# Finding the biaxial strain in the (0001) plane at which MgZn2CdS4 (P3m1) reaches a target strain normal to the plane

Calculations with r2SCAN in the unnamed plane-wave code are used to find the biaxial strain in the (0001) plane that brings the strain normal to the plane of MgZn2CdS4 (P3m1) to −0.8 %, within 0.1 %. Calculations can be done at -2, -1, +1 and +2 % and at no other setting.

The first value, obtained at −1 %, is 0.7 %. It is known that a crystal that is stretched in a plane usually gets thinner across it. With the current value too high, the search continues at +2 %, which yields −1.4 %. A linear estimate from the last two runs puts the target at about +1.1 %. The nearest available setting, +1 %, gives −0.7 %. This agrees with −0.8 % to within the tolerance, and the search is complete.